Which of 12 crystals of three elements has a mean nearest-neighbour distance of 2.51 Å, to within 0.02 Å? The mean nearest-neighbour distance is calculated with PBEsol in the unnamed plane-wave code, one candidate at a time. We start from the following table, which gives the known mean atomic mass of each candidate.

| candidate | mean atomic mass (u) |
|---|---|
| Mg5ZnO6 (Amm2) | 24 |
| LuYO3 (C2/m) | 62 |
| TaMoSi (Fmmm) | 102 |
| LaAlNi4 (P-6m2) | 67 |
| AlInO3 (R3c) | 38 |
| HfTi2N3 (P-3m1) | 53 |
| LiTiTe2 (P-3m1) | 78 |
| SrMgO2 (Cmcm) | 36 |
| Fe2Co3Au3 (P4mm) | 110 |
| Ge2SiN4 (Pm) | 33 |
| TiVC2 (P4/mmm) | 31 |
| Si3Ge2C (P3m1) | 40 |

For crystals of three elements, earlier results indicate that the mean nearest-neighbour distance is mostly larger where the mean atomic mass is higher. We let this steer the search.

Take LuYO3 first. Its calculated mean nearest-neighbour distance is 2.22 Å. To bring the value up, we move to TaMoSi, whose mean atomic mass of 102 u is higher. Its result is 2.55 Å. To bring the value down, we move to LiTiTe2, whose mean atomic mass of 78 u is lower. Its result is 2.80 Å. Contrary to the rule of thumb, LiTiTe2 takes us further from the target. Clearly the mean atomic mass does not settle the matter alone, and we continue. To bring the value down, we move to LaAlNi4, whose mean atomic mass of 67 u is lower. Its result is 2.50 Å. So this is the crystal we were seeking, and no further candidates need be examined.